Selecting a crystal by its work function from among films that contain germanium

We search 12 films that contain germanium for one whose work function equals 4.815 eV within 0.030 eV. Each candidate requires a calculation with r2SCAN, carried out in the unnamed code.

For each candidate, the mean nearest-neighbour distance has already been calculated. These values are collected in the following table.

```
candidate             crystal structure                     film  mean nearest-neighbour distance (Å)
W2MoSi5Ge(010)                       Cm                    4.6 Å                                2.487
TiTaSi2Ge2(100)                      C2                    8.5 Å                                2.531
HfTiSi2Ge2(110)                    F222                    8.6 Å                                2.530
Ni2PdPtSi2Ge2(010)                    –  12 Å, Pd at the surface                                2.354
NiPtSiGe(010)                         –  12 Å, Pt at the surface                                2.350
Ti2Si3Ge(100)                        C2                    8.5 Å                                2.526
Ti4PdSi2Ge(010)                       –   7 Å, Pd at the surface                                2.543
NiPdGe2(100)                     Pmn2_1                    3.5 Å                                2.443
RhGe(001)                         P2_13                    4.8 Å                                2.468
TaGe4Sn3(100)                         –  11 Å, Ta at the surface                                2.602
CoNi2PtSi6Ge2(11-20)                  –   8 Å, Pt at the surface                                2.344
Ni5Pd5Pt2Si5Ge3(100)                  –   8 Å, Pt at the surface                                2.318
```

Since earlier results for films that contain germanium show that a larger mean nearest-neighbour distance mostly comes with a smaller work function, the candidates are chosen with this in mind.

1. We begin with Ti4PdSi2Ge(010), which gives 4.029 eV.
2. Too low. We move to a smaller mean nearest-neighbour distance and take Ni5Pd5Pt2Si5Ge3(100), whose mean nearest-neighbour distance is 2.318 Å. The result is 4.875 eV.
3. A straight line through the last two results puts the target at a mean nearest-neighbour distance of about 2.334 Å. Of the remaining candidates, CoNi2PtSi6Ge2(11-20) comes nearest (2.344 Å), and it gives 4.835 eV.

This crystal is therefore the one that was sought, and the search ends here.